# Which of the films with (010) faces meets a target electron affinity

Target: an electron affinity of 4.197 eV, within 0.060 eV. Candidates: 13 films with (010) faces. Method: HSE06@PBE in GPAW, one calculation per candidate. The geometries come from an earlier relaxation with r2SCAN. The table below shows each candidate's band gap, as found in earlier calculations.

| candidate | crystal structure | film | band gap (eV) |
|---|---|---|---|
| Ag4TeSe(010) | Pc | 8.7 Å | 1.12 |
| Ag2S(010) | Cmcm | 13.9 Å | 2.44 |
| PbSnS2(010) | Amm2 | 4.1 Å | 2.07 |
| LiHC2O2(010) | P-1 | 14.1 Å | 4.49 |
| LiInSe2(010) | Pna2_1 | 4.2 Å | 3.20 |
| AlGa3As2P2(010) | Cm | 5.9 Å | 1.03 |
| Al2PN(010) | Cm | 10.4 Å | 3.32 |
| Ga2InAsP2(010) | Cm | 8.0 Å | 1.90 |
| AlIn2Sb3(010) | Imm2 | 20.3 Å | 1.14 |
| InI(010) | Cmcm | 18.6 Å | 1.92 |
| AlGa4As5(010) | Cm | 8.1 Å | 1.72 |
| MgZn2Se3(010) | Imm2 | 6.1 Å | 3.17 |
| SrSnS2(010) | P2_1/c | 11.7 Å | 2.25 |

For films with (010) faces, earlier data suggest the band gap and the electron affinity mostly move in opposite directions: a larger band gap usually means a smaller electron affinity. This steers the search.

1. The search opens with AlIn2Sb3(010), and the result is 3.686 eV.
2. Since the value falls short, we turn to AlGa3As2P2(010), with a smaller band gap of 1.03 eV. The result is 4.689 eV.
3. Above target. Next is Ag4TeSe(010), chosen for its larger band gap (1.12 eV), and it gives 4.230 eV.

This crystal fits the target, and the search ends here.